Of 13 crystals of two elements, one with a minimum direct gap of 2.307 eV, within 0.200 eV, is sought. Each candidate is calculated in turn with HSE06 in the unnamed plane-wave code. The geometries used here come from a relaxation with r2SCAN.

The mean atomic mass of each candidate is already known:

```
candidate    structure  mean atomic mass (u)
GaAs          wurtzite                 72.32
CdP2            Pna2_1                 58.12
CaO          rock salt                 28.04
TiS2            Pca2_1                 37.33
SrF2             P-62m                 41.87
CaO2            I4/mmm                 24.03
GeTe               R3m                100.11
GeO2            P3_121                 34.88
GaN        zinc blende                 41.87
AlN        zinc blende                 20.49
Al2Se3            Immm                 58.18
ZnSe          P4_2/mnm                 72.18
GeO2            rutile                 34.88
```

Among crystals of two elements, a higher mean atomic mass has mostly gone with a smaller minimum direct gap in earlier results. The choice of candidate follows this trend. For GeO2 (rutile), the first candidate, the minimum direct gap is 3.736 eV. Too high. Next candidate, higher in mean atomic mass: SrF2 (41.87 u), with 9.040 eV. Result for SrF2: further from the target, against expectation from mean atomic mass. The search continues nonetheless. Since the last result is too high, the next candidate has a higher mean atomic mass: GeTe, at 100.11 u, giving 1.088 eV. Too low, so a crystal with a lower mean atomic mass is next: GaAs, with mean atomic mass 72.32 u. It gives 1.347 eV. Below the target, so the choice moves to a lower mean atomic mass. Al2Se3 (58.18 u) gives 1.970 eV. Linear estimate from the last two results: mean atomic mass about 50.53 u. Closest remaining candidate: CdP2, at 58.12 u. Result: 2.441 eV. This meets the target of 2.307 eV, so the search ends with this crystal.